To determine the biaxial strain in the (0001) plane at which NiPd (R-3m) attains a Fermi velocity of 2.917 ×10⁵ m/s, within 0.005 ×10⁵ m/s, a series of LDA calculations was carried out in FLEUR MaX-R8.1. Before the calculations, the structures were relaxed with PBEsol. Calculations are available only at -2, -1, 0, +1 and +2 %, so the search is confined to these settings.

The search begins at 0 %, where the value is 2.858 ×10⁵ m/s. To learn how the value responds, a second run at +1 % follows the first, too low, result. It gives 2.833 ×10⁵ m/s.

A straight line through the last two results reaches the target at about -2.4 %. The nearest available setting is -2 %, which gives 2.920 ×10⁵ m/s. That result falls within the tolerance, which brought the search to an end.

In the table below, the runs described above appear in the sequence in which they were performed.

```
strain (%)  mean Fermi velocity (×10⁵ m/s)
0                                    2.858
1                                    2.833
-2                                   2.920
```